This section searches for the share of Mg replaced by Zn that brings the heat capacity at 300 K of MgO (rock salt) to 21.32 J/(K·mol of atoms), within 0.20 J/(K·mol of atoms). All runs use PBEsol in VASP 6.6.1. We can only run the calculations at 0, 25, 50, 75 and 100 %.

We start at 0 % and obtain 18.84 J/(K·mol of atoms). I start at one end of the range, and the result falls short. This leaves settings on one side only. With 50 %, the value becomes 20.57 J/(K·mol of atoms). A straight line through the last two runs reaches the target at about 72 %. The nearest available setting is 75 %, which gives 21.36 J/(K·mol of atoms). Since the value is within the tolerance, the search ends.